**A search of crystals that contain iodine by density**

The goal is to find which of 12 crystals that contain iodine has a density of 5.26 g/cm³, within 0.10 g/cm³. The density is calculated with PBE+D3 in SIESTA, one candidate at a time.

The following table gives the mean atomic mass of each candidate, which is already known.

| candidate | mean atomic mass (u) |
|---|---|
| Sb2SeSI2 (Pmc2_1) | 101 |
| NaLiICl (R3m) | 48 |
| KLiICl (R3m) | 52 |
| CuI (wurtzite) | 95 |
| Sb4Se3SI4 (Pm) | 105 |
| BiI3 (R-3) | 147 |
| CdIBr (P3m1) | 106 |
| RbI (rock salt) | 106 |
| Rb5PI2 (P4/mmm) | 89 |
| BaIF (P4/nmm) | 94 |
| BaCaI2F2 (R3m) | 78 |
| PI3 (R-3) | 103 |

Earlier results for crystals that contain iodine show a trend. Those with a higher mean atomic mass mostly have a higher density. We use this to guide the choice.

1. First, KLiICl is calculated. The result is 2.92 g/cm³.
2. The last result is below the target. So I looked for a higher mean atomic mass. Sb4Se3SI4 has a mean atomic mass of 105 u and gives 5.45 g/cm³.
3. From the last two results, a straight line points to a mean atomic mass near 101 u. Among those left, Sb2SeSI2 has the closest value, 101 u. The calculation gives 5.32 g/cm³.

The target of 5.26 g/cm³ is met within the tolerance. The search over crystals took three runs.